### Finding the pressure that gives CdPbTeSe (R3m) the wanted change in volume per atom

We want the pressure that brings the change in volume per atom of CdPbTeSe (R3m) to -2.80 %, allowing 0.30 % either way. Calculations with r2SCAN in VASP settle this. Calculations are only available at the following settings: 1.5, 3, 4.5 and 6 GPa.

At 4.5 GPa, the first run gives -6.88 %. The value is too low. With a single run we cannot yet tell the direction, so the next run is at 3 GPa, which gives -4.87 %. Following a straight line through the last two runs, the target falls at about 1.5 GPa. So the next run is at 1.5 GPa, the nearest available setting, giving -2.61 %. We have our answer: 1.5 GPa, with a result of -2.61 %. That took three runs.

For reference, here are all the runs described above, in the order we made them.

```
pressure (GPa)  change in volume (%)
4.5                            -6.88
3                              -4.87
1.5                            -2.61
```